# The elastic constant C33 of crystals of space group I4/mmm: a search for a wanted value

The task is to find, among 15 crystals of space group I4/mmm, a crystal with an elastic constant C33 of 73 GPa, within 9 GPa. We calculate the elastic constant C33 for one candidate after another, with PBEsol in VASP. For reference, we list the volume per atom of each candidate. These values come from earlier calculations.

| candidate | volume per atom (Å³) |
|---|---|
| LuAg2 | 19.5 |
| BaBe2P2 | 17.4 |
| Mg6CdO7 | 10.1 |
| AgAuSn | 19.7 |
| Na2HgO2 | 15.4 |
| Cd | 21.4 |
| Rb2NiO2 | 22.1 |
| CaPd2As2 | 18.6 |
| K2HgO2 | 21.1 |
| YC2 | 13.5 |
| Sn4PbS5 | 24.0 |
| Rb2HgO2 | 24.1 |
| Li3BrCl2 | 17.5 |
| HfPd2 | 16.4 |
| CaRu2As2 | 17.7 |

In earlier results for crystals of space group I4/mmm, crystals whose volume per atom is larger mostly have an elastic constant C33 that is lower. This gives us a reasonable order in which to try the candidates. We begin with CaRu2As2, which gives 149 GPa. We are above the target, and a crystal with a larger volume per atom comes next: AgAuSn, at 19.7 Å³. Its result is 132 GPa. This is too high, so we turn to a crystal with a larger volume per atom: Cd, whose volume per atom is 21.4 Å³. It gives 144 GPa. With Cd, the value moved away from the target rather than towards it. The volume per atom alone does not settle the question, so the search continues. Since the value is too high, the next candidate should have a larger volume per atom. We take Sn4PbS5, with 24.0 Å³, which gives 151 GPa. The calculation for Sn4PbS5 moved away from the target. This shows that the volume per atom is not the only thing that counts, and we continue. Since the value is too high, the next candidate should have a larger volume per atom. We take Rb2HgO2, with 24.1 Å³, which gives 80 GPa. This crystal is the one we were looking for, so the search ends here.